**Finding a crystal with a wanted mean nearest-neighbour distance among crystals of space group Pmn2_1**

I searched 11 crystals of space group Pmn2_1 for a mean nearest-neighbour distance of 2.29 Å, allowing 0.02 Å. The calculations were made with r2SCAN in the unnamed code, one candidate after another. Each candidate's mean atomic mass, known in advance, is given below:

\begin{tabular}{lr}
\hline
candidate & mean atomic mass (u) \\
\hline
AlNi2As & 54.8 \\
FeCoB2 & 34.1 \\
ZnBeSe2 & 58.1 \\
Cu2BiSbS4 & 73.3 \\
GeSn2C & 80.5 \\
CdSO4 & 34.7 \\
InNi2As & 76.8 \\
Ga2AsP & 61.3 \\
Cu3PS4 & 43.7 \\
Li2CdSnS4 & 46.7 \\
GaNi2As & 65.5 \\
\hline
\end{tabular}

In earlier results for crystals of space group Pmn2_1, the mean atomic masses and mean nearest-neighbour distances mostly rise together, a higher mean atomic mass going with a larger mean nearest-neighbour distance. I used this when choosing among the candidates.

The first calculation, for Cu2BiSbS4, gave 2.35 Å. To bring the value down, the next crystal needed a lower mean atomic mass. I took GaNi2As, with 65.5 u, and the result was 2.34 Å. Since this exceeds the target, I turned to a crystal with a lower mean atomic mass, namely ZnBeSe2 (58.1 u), and obtained 2.28 Å. This crystal is therefore the one sought, found after three runs.